The question is which of 13 crystals of space group P-4m2 that contain oxygen has a band gap of 0.71 eV, within 0.10 eV. The band gap is calculated one candidate at a time with r2SCAN in VASP. The candidates and their mean nearest-neighbour distances, known from earlier calculations, are shown in the table below.

```
candidate	mean nearest-neighbour distance (Å)
ZrSnO4	2.04
Cs2K3NaTeO2	2.72
ScTaO4	2.02
Hf3WO8	2.06
ZrNbO4	2.05
HfSiO4	1.86
KLiH2O2	1.48
ZrGe3O8	1.87
Hf3NbO8	2.05
TlCuO2	2.07
MgHg3O4	2.16
Mn3PtO	2.19
NbBiO4	2.14
```

For crystals of space group P-4m2 that contain oxygen, earlier results link the mean nearest-neighbour distance and the band gap. Where the mean nearest-neighbour distance is larger, the band gap is mostly smaller. This guides the selection.

The search begins with ScTaO4, which gives a band gap of 3.01 eV. This is too high. A crystal with a larger mean nearest-neighbour distance is next: Mn3PtO, with 2.19 Å. It gives 0.00 eV. The target is estimated at a mean nearest-neighbour distance of about 2.15 Å by a straight line through the last two points, and NbBiO4, with 2.14 Å, is the closest remaining choice. It gives 0.76 eV. This crystal meets the requirement. The search ends after three runs.